Given 9 indium vacancies, we look for one whose defect formation energy equals 2.837 eV within 0.060 eV, calculating candidates one by one with MACE-MPA-0+D3(BJ) in MACE.

Values of outward shift of the neighbours for the candidates, known from earlier calculations, are given in the table.

| candidate | crystal structure | defect | mean outward shift of neighbours (Å) |
|---|---|---|---|
| Ga3InSe4 | P3m1 | In vacancy, cell of 31 atoms | 0.0 |
| InGaZnO4 | R3m | In vacancy, cell of 27 atoms | 0.3 |
| In5Sb2P3 | Cm | In vacancy (site 4 of 5), cell of 29 atoms | -0.3 |
| InSb | zinc blende | In vacancy, cell of 31 atoms | -0.5 |
| AlInP2 | R3m | In vacancy, cell of 27 atoms | -0.3 |
| InSe | P6_3/mmc | In vacancy, +1.5% biaxial strain in the (0001) plane, cell of 31 atoms | -0.7 |
| In2SbAs | P3m1 | In vacancy (next to 3 As and 1 Sb), +1% biaxial strain in the (0001) plane, cell of 35 atoms | -0.3 |
| In4TeSe2S | P3m1 | In vacancy (site 3 of 4), cell of 31 atoms | -0.7 |
| GaIn2P3 | P3m1 | In vacancy (site 2 of 2), cell of 23 atoms | -0.3 |

In earlier results for indium vacancies, crystals with a larger outward shift of the neighbours mostly have a higher defect formation energy. This rule, which applies to indium vacancies, directs the search.

1. We begin with the In vacancy in InSb and obtain 1.006 eV.
2. The result is below target, so a larger outward shift of the neighbours is called for. The In vacancy in In5Sb2P3 has -0.3 Å and comes out at 1.437 eV.
3. Linear estimate from the last two points: an outward shift of the neighbours of about 0.3 Å. The closest remaining candidate is the In vacancy in InGaZnO4, at 0.3 Å, which gives 8.249 eV.
4. The result exceeds the target. We therefore choose the In vacancy in Ga3InSe4, whose outward shift of the neighbours is smaller (0.0 Å), and obtain 2.846 eV.

The condition is satisfied, and the search is complete after four runs.